The band gap of La2LuY3O9 (P3m1) as the strain along [0001] under uniaxial stress is varied

Using HSE06@PBE in GPAW 26.7.0, we searched for the strain along [0001] under uniaxial stress at which La2LuY3O9 (P3m1) has a band gap of 5.614 eV, within 0.008 eV. The structures used here had been relaxed with r2SCAN. Only -3.6, -2.4, -1.2 and 0 % are available as settings for the runs.

At 0 %, the result is 5.777 eV. The first run, at one end of the range of settings, gave a value above the target. All remaining settings lay on one side of it. We therefore ran -1.2 % next, which gave 5.722 eV. A straight line through the last two runs reaches the target at about -3.6 %. The nearest available setting is -3.6 %, which gives 5.613 eV. This lies within the tolerance, which ends the search after three runs.

The table summarizes the runs described above in chronological order.

| strain (%) | band gap (eV) |
|---|---|
| 0 | 5.777 |
| -1.2 | 5.722 |
| -3.6 | 5.613 |